**Which of the crystals with the cubic Laves structure has the wanted elastic constant C44**

This entry searches 8 crystals with the cubic Laves structure for an elastic constant C44 of 66.8 GPa, within 2.0 GPa. Each candidate is calculated in turn with PBEsol in GPAW.

For each candidate, the formation energy is known from earlier calculations. The values follow.

| candidate | formation energy (eV/atom) |
|---|---|
| HfAl2 | -0.45 |
| LaPt2 | -1.05 |
| ZrZn2 | -0.32 |
| TiZn2 | -0.22 |
| SrCo2 | 0.40 |
| ZrMo2 | -0.14 |
| HfZn2 | -0.24 |
| CaAl2 | -0.34 |

The choice is guided by earlier results for crystals with the cubic Laves structure. In these, a higher formation energy mostly comes with a lower elastic constant C44. Starting with TiZn2 gives 74.1 GPa. Too high. ZrMo2 is chosen next for its higher formation energy of -0.14 eV/atom. The result is 67.3 GPa. This crystal is the one sought. The search ends.